The aim is to find the biaxial strain in the (0001) plane that brings the mean nearest-neighbour distance of Cd4TeS3 (P3m1) to 2.550 Å, within 0.001 Å. We answer this with Stillinger-Weber in LAMMPS. The available settings are limited to -3.6, -2.4, -1.2 and 0 %.

A first run at 0 % gives a value of 2.554 Å. So far the result is too high. From physics, stretching a crystal usually moves its atoms apart. This points to -1.2 %, and the run gives 2.550 Å. The result meets the target of 2.550 Å within the tolerance, so the search stops after two runs.